**Target transverse strain of TiTa2C3 (P-3m1) and the corresponding strain along [0001] under uniaxial stress**

This memo sets out a search for the strain along [0001] under uniaxial stress giving TiTa2C3 (P-3m1) a transverse strain of -0.73 % within 0.08 %, using PBEsol calculations in VASP. Runs are limited to -3, -1.5, +1.5 and +3 %, and no intermediate settings are available.

We began at -1.5 %, which gives 0.37 %. Because a crystal that is stretched in one direction usually shrinks across it, a value that is too high points towards +3 %. That setting is run next and yields -0.72 %. That is close enough to the target, and the search stops at this point.